Question: which of 11 crystals of three elements reaches a maximum zone-centre phonon frequency without LO shift of 897.47 cm⁻¹, to within 30.00 cm⁻¹? Candidates are run one after another with PBEsol in the unnamed code.

The mean nearest-neighbour distance of every candidate is already known from earlier calculations:

| candidate | structure | mean nearest-neighbour distance (Å) |
|---|---|---|
| Mo2SbP | P-6m2 | 2.5140 |
| LaGaAu | P6_3/mmc | 2.8486 |
| Al2CoW | P4/mmm | 2.5065 |
| Hf2GeN4 | P2_1/m | 1.9425 |
| CdHg3Te4 | P-4m2 | 2.8163 |
| TlAgTe | Pnma | 2.9356 |
| LaNbS4 | I4_1/a | 2.3930 |
| Si3GeO8 | C2 | 1.6323 |
| ScTaS2 | P-6m2 | 2.4811 |
| HgCdTe2 | P3m1 | 2.8133 |
| Co2RuSi6 | P-3m1 | 2.2875 |

Earlier results for crystals of three elements show that those with a larger mean nearest-neighbour distance mostly have a lower maximum zone-centre phonon frequency without LO shift. This helps decide which candidate to try next.

1. A first calculation for Co2RuSi6 gives a maximum zone-centre phonon frequency without LO shift of 387.02 cm⁻¹.
2. Too low. We move to a smaller mean nearest-neighbour distance and try Si3GeO8 (1.6323 Å), which gives 1156.53 cm⁻¹.
3. Going by a linear estimate through the last two results, the target needs a mean nearest-neighbour distance of about 1.8529 Å. Next is Hf2GeN4, closest at 1.9425 Å, which gives 880.42 cm⁻¹.

That matches the target of 897.47 cm⁻¹, so the search ends here.